Selecting from crystals of space group Cm by maximum zone-centre phonon frequency without LO shift

The maximum zone-centre phonon frequency without LO shift is to be 439.5 cm⁻¹, within 20.0 cm⁻¹, for one of 13 crystals of space group Cm. Candidates are calculated singly with PET-OMAD-S, using UPET 0.3.1.

Earlier calculations give the bulk modulus of each candidate, listed below.

```
candidate      bulk modulus (GPa)
GeSn3Pb3                     35.8
Si4Ge5Sn2C                   73.3
AlGa5As6                     66.3
Ga6Sb5As                     50.0
Sc3Al2InN6                  152.3
Ge3SnSe4                     45.7
Al2GaIn3As3P3                65.2
Hg6TeSe2S3                   50.5
In6SbAs5                     51.3
In4Sb2AsP                    48.5
Al2In4Sb2AsP3                58.4
Mg2Zn2Te3S                   45.1
In4As2PN                     66.2
```

In earlier results for crystals of space group Cm, the bulk modulus and maximum zone-centre phonon frequency without LO shift mostly rise together, a higher bulk modulus going with a higher maximum zone-centre phonon frequency without LO shift. This shapes the choice. We begin with Sc3Al2InN6, which gives 708.7 cm⁻¹. Since the value exceeds the target, we choose a lower bulk modulus: Si4Ge5Sn2C (73.3 GPa), which gives 696.7 cm⁻¹. The value is too high. Moving to a lower bulk modulus, GeSn3Pb3 (35.8 GPa) gives 191.3 cm⁻¹. A linear estimate from the last two results gives a bulk modulus of roughly 54.2 GPa. The closest remaining candidate is In6SbAs5, at 51.3 GPa, which gives 220.9 cm⁻¹. Since the value falls short of the target, we choose a higher bulk modulus: In4As2PN (66.2 GPa), which gives 451.3 cm⁻¹. The result agrees with the target of 439.5 cm⁻¹ within the tolerance, so this is the crystal sought.